The band gap of crystals of space group Cm that contain selenium: a screening for a specified value

This search aims to identify, among 8 crystals of space group Cm that contain selenium, one whose band gap equals 0.343 eV within 0.030 eV. The band gap of each candidate is computed individually with PBE in GPAW. The table below gives the known mean atomic mass of every candidate.

| candidate | mean atomic mass (u) |
|---|---|
| Ge2Pb2TeSe3 | 116 |
| Cd4SeS3 | 78 |
| CdHg3Te2SeS | 135 |
| Na2Pt4Se3S3 | 97 |
| Ge2BiSbSe5 | 97 |
| Zn3Cd5Se8 | 87 |
| Cd2Hg2Te3Se | 136 |
| Hg6TeSe3S2 | 136 |

Earlier results show a trend for crystals of space group Cm that contain selenium: those with a higher mean atomic mass mostly have a smaller band gap. Candidates are chosen with this in mind.

For CdHg3Te2SeS, the first candidate, the result is 0.000 eV. This is below the target, so a crystal with a lower mean atomic mass is taken next. The choice is Ge2Pb2TeSe3, whose mean atomic mass is 116 u, and it gives 0.360 eV. With this result inside the tolerance, the search identifies this crystal as the one sought.